Calculations with PBE in SIESTA 5.4.2, one candidate at a time, are used to find which of 13 point defects in crystals that contain oxygen has a substitution energy of 4.3 eV, within 0.2 eV.

From earlier calculations we already know the change in volume per atom of every candidate. These values are collected in the following table.

| candidate | crystal structure | defect | change in volume (%) |
|---|---|---|---|
| SrTiO3 | P4/mmm | La-doped, +1% biaxial strain in the (001) plane, cell of 30 atoms | 0.10 |
| Re2MoO9 | Cmmm | N-doped, cell of 24 atoms | 0.57 |
| Ba2LaCu3O7 | Pmmm | N-doped, cell of 26 atoms | 0.19 |
| NaInRe2O8 | I-4 | N-doped, cell of 24 atoms | -8.64 |
| InHO2 | Pmn2_1 | P-doped, cell of 32 atoms | 6.90 |
| Mg4SiGeO8 | P3m1 | Sb-doped, cell of 28 atoms | 6.67 |
| CuOsO3 | R-3c | Ag-doped, cell of 40 atoms | 1.18 |
| SiBi12O20 | I23 | N-doped, cell of 33 atoms | 1.19 |
| ZrO2 | P2_1/c | S-doped, cell of 24 atoms | 4.12 |
| Ti3WO8 | Cmmm | Ta-doped, cell of 24 atoms | 1.65 |
| TiSi2O6 | C2 | Ag-doped, cell of 36 atoms | 0.85 |
| Ca4P2O | I4/mmm | N-doped, cell of 35 atoms | 0.60 |
| LiZn3SbO6 | R-3c | Pt-doped, cell of 44 atoms | 1.79 |

For point defects in crystals that contain oxygen, earlier results suggest that the substitution energy tends to be higher when the change in volume per atom is larger. We let this guide the search. Starting with Pt-doped LiZn3SbO6, we find a substitution energy of 6.0 eV. This is too high, so we turn to a crystal with a smaller change in volume per atom: La-doped SrTiO3, with 0.10 %. It gives -0.8 eV. Drawing a straight line through the last two points, we expect the target near a change in volume per atom of 1.37 %. The closest remaining candidate is N-doped SiBi12O20, at 1.19 %, which yields 4.5 eV. This is the crystal we were looking for, so the search ends after three runs.